The search described below seeks the biaxial strain in the (100) plane at which TaW3Se3S5 (Cm) has a volume per atom of 18.97 Å³, within 0.06 Å³, with every run done with rev-vdW-DF2 in VASP 6.6.1. Runs are available at -2, -1, 0, +1 and +2 % and at no other settings, which means the setting in question can only be one of these.

The first run, at 0 %, gives 19.26 Å³. It is known that stretching a crystal usually gives it more volume. With the current value too high, this pointed the search toward -2 %, and the run there gave 18.64 Å³. From a straight line through the last two runs, the target should be reached at about -0.9 %. The next run is therefore made at -1 %, the nearest setting available, and gives 18.94 Å³. The result is within the tolerance of the target, which concludes the search.